# Target minimum direct gap among crystals of space group Pm

Goal: a minimum direct gap of 4.29 eV ± 0.09 eV among 10 crystals of space group Pm. Candidates are calculated one by one (revPBE, SIESTA 5.4.2). The geometries come from an earlier relaxation with PBEsol.

Each candidate's mean atomic mass is known beforehand and given below.

| candidate | mean atomic mass (u) |
|---|---|
| CdPbS2O6 | 47.97 |
| Si5GeN8 | 23.22 |
| La8Se3S3N4 | 83.36 |
| ZrTi2Pb3O9 | 63.50 |
| TaNbBi2O8 | 68.32 |
| ZrHfSnPb3O9 | 76.93 |
| Si2GeSn3N8 | 42.64 |
| YSc4In3N8 | 45.33 |
| Si3Ge3N8 | 29.59 |
| La8Te3Se3N4 | 99.28 |

In earlier results for crystals of space group Pm, mean atomic masses and minimum direct gaps mostly move in opposite directions, a higher mean atomic mass going with a smaller minimum direct gap. This guides the choice. For La8Te3Se3N4, tried first, the minimum direct gap comes out at 0.74 eV. Too low, hence Si5GeN8, with mean atomic mass 23.22 u, which is lower. It gives 4.28 eV. The result meets 4.29 eV within the tolerance, and this crystal is the one looked for.